# Search for the pressure that gives RbPb2I5 (I4/mcm) a target mean nearest-neighbour distance

The question is at which pressure the mean nearest-neighbour distance of RbPb2I5 (I4/mcm) reaches 3.20 Å, within 0.01 Å. Calculations with PBEsol in VASP 6.6.1 answer it. The set of accessible settings is limited to 0, 2, 4 and 6 GPa.

At 0 GPa, the first run gives 3.25 Å. The current value is too high. It is known that pressure usually brings the atoms closer together. The next setting is chosen on that basis. The run uses 4 GPa. It gives 3.19 Å. The tolerance is met. The search concludes with two runs in total. Interpolating between the runs gives about 3.33 GPa for exactly 3.20 Å.